The volume per atom of GeBr4 (P2_1/c) should come to 34.20 Å³, within 0.07 Å³. I searched for the biaxial strain in the (001) plane that does this, using CHGNet 0.3.0+D3(BJ) in the chgnet package. We can only run it at 0, +1.5, +3 and +4.5 %.

First I tried +4.5 %. The result was 34.71 Å³. So far the value is too high. Since stretching a crystal usually gives it more volume, the next setting should be +1.5 %. It gives 33.82 Å³. From the last two runs, a linear estimate gives roughly +2.8 %. So I ran +3 %, the nearest setting. That gave 34.25 Å³. This lies within the tolerance of the target. The search took three runs.

For reference, this is the full list of runs in the order they were done.

| strain (%) | volume per atom (Å³) |
|---|---|
| 4.5 | 34.71 |
| 1.5 | 33.82 |
| 3 | 34.25 |